Among 10 crystals that contain magnesium, we look for one whose band gap comes to 2.2 eV, allowing 0.1 eV either way. We calculate the band gap with r2SCAN in VASP, one crystal at a time. Before we start, it helps to look at the known mean atomic mass of each candidate, listed below.

| candidate | mean atomic mass (u) |
|---|---|
| MgZnO2 (R3m) | 30 |
| MgH2 (P4_2/mnm) | 9 |
| Sr2MgAl3 (P6_3/mmc) | 47 |
| MgSe (zinc blende) | 52 |
| Mg3MoN4 (Pmn2_1) | 28 |
| Ca3MgF8 (Cmmm) | 25 |
| MgBe2Te3 (P3m1) | 71 |
| MgZnTe2 (R3m) | 86 |
| MgS (rock salt) | 28 |
| MgS (zinc blende) | 28 |

Let us use what is already known about crystals that contain magnesium. For these crystals, earlier results show that a higher mean atomic mass mostly comes with a smaller band gap, and this helps us decide which candidate to try.

To begin, we calculate MgSe and obtain a band gap of 3.3 eV. To bring the value down, a crystal with a higher mean atomic mass is needed. MgBe2Te3, with a mean atomic mass of 71 u, gives 2.3 eV. This falls within the tolerance, so the search is complete after two runs, and this crystal is our answer.